We look for a crystal with a volume per atom of 13.150 Å³, give or take 0.100 Å³, among 11 crystals that contain aluminium. Each candidate is calculated in turn with BLYP in SIESTA 5.4.2. We start from the known mean atomic mass of each candidate, listed here.

| candidate | structure | mean atomic mass (u) |
|---|---|---|
| ScAlN2 | R-3m | 25 |
| ScAl2GaN4 | Pm | 28 |
| HfTiAlCuO6 | R3 | 41 |
| AlCo3 | Immm | 51 |
| TaMn4Al8 | I4/mmm | 47 |
| Al2GaIn3Cu6O12 | P-31m | 43 |
| AlN | zinc blende | 20 |
| Sc4AlN5 | R-3m | 28 |
| YAl2GaN4 | Pm | 34 |
| Cr2AlC | P6_3/mmc | 36 |
| AlB2PN2 | P3m1 | 18 |

Earlier results suggest a useful rule for crystals that contain aluminium: those with a higher mean atomic mass mostly have a larger volume per atom. The search followed this rule. For TaMn4Al8, the first candidate, the calculated volume per atom is 14.459 Å³. The result is above the target. We therefore pick Cr2AlC, whose mean atomic mass is lower at 36 u, and obtain 11.597 Å³. The result is below the target. We therefore pick Al2GaIn3Cu6O12, whose mean atomic mass is higher at 43 u, and obtain 13.066 Å³. Since this crystal meets the target, we stop here.